Setting the mean nearest-neighbour distance of Nb3Sn (Pm-3n) by varying the pressure

Our question concerns Nb3Sn (Pm-3n): which pressure yields a mean nearest-neighbour distance of 2.6665 Å within 0.0020 Å? We proceed by running PBEsol calculations in the unnamed code. Since calculations could be done at 0, 3, 6 and 9 GPa only, the question must be answered among these values.

We begin at 3 GPa and obtain 2.6921 Å. 6 GPa is the next choice: the value is too high, and pressure usually brings the atoms closer together. It yields 2.6782 Å. A straight line through the last two runs reaches the target at about 8.5 GPa. The nearest available setting is 9 GPa, which gives 2.6652 Å. We have thus reached 2.6665 Å within the tolerance, and the search finishes here.